The search looks among 11 crystals of four elements for one with a reflectance at 589 nm of 11.5 %, to within 0.9 %. Candidates are calculated one after the other with TASK in VASP 6.6.1. The calculations start from structures that had already been relaxed with r2SCAN. Earlier calculations give the minimum direct gap of each candidate, as listed below.

```
candidate           minimum direct gap (eV)
La2ScAlO6 (R-3)                        5.60
CuSiBiS (R3m)                          1.16
Mg2Zn3TeS4 (R3m)                       1.66
HfSnPb2O6 (P4/mmm)                     3.98
ZnCu2GeS4 (I-4)                        1.50
Ba2ZrHfO6 (P4/mmm)                     4.74
Ba2HfTiO6 (P4/mmm)                     2.84
AlGa4In3Sb8 (Pm)                       0.18
LuScC3N6 (Cm)                          3.30
YScC3N6 (Cm)                           3.29
ZrSnPb2O6 (P4/mmm)                     3.89
```

Earlier results for crystals of four elements show that those with a larger minimum direct gap mostly have a lower reflectance at 589 nm. This guides the choice of the next candidate.

The first candidate is YScC3N6, with a reflectance at 589 nm of 14.0 %.

That is too high, so a crystal with a larger minimum direct gap comes next: ZrSnPb2O6, whose minimum direct gap is 3.89 eV. It gives 14.8 %.

The result for ZrSnPb2O6 does not follow the rule of thumb and lies further from the target. Other factors besides the minimum direct gap play a part, and the search goes on. To bring the value down, a crystal with a larger minimum direct gap is chosen: Ba2ZrHfO6, at 4.74 eV. It gives 10.9 %.

Since the value is within the tolerance, this crystal is the answer, and no further crystals need to be checked.